### Matching a prescribed minimum direct gap within a set of crystals of space group R-3m

We seek, among 12 crystals of space group R-3m, a crystal whose minimum direct gap equals 6.3 eV to within 0.2 eV. Each candidate is computed in turn with LDA in FLEUR. Crystal structures were relaxed beforehand with PBE.

Known values of mean atomic mass for all candidates are given in the following table.

```
candidate  mean atomic mass (u)
NaAlO2                     20.5
LiAlO2                     16.5
ScAuF4                     53.0
Ge2TeSe                    88.0
NaBiO2                     66.0
Y2Hf2InN5                  72.0
KBiO2                      70.0
KYS2                       48.0
SiC                        20.0
Rb2Sn2O3                   65.2
Sc5In2N7                   39.5
Cs2O                       93.9
```

Within crystals of space group R-3m, previous results link a higher mean atomic mass mostly to a smaller minimum direct gap. The next candidate is chosen with this in mind. The first candidate, Y2Hf2InN5, gives a minimum direct gap of 1.0 eV. Since the value is too low, LiAlO2 is tried next, having a lower mean atomic mass of 16.5 u. It yields 6.2 eV. Matching the target of 6.3 eV, this crystal is the one sought, found after two runs.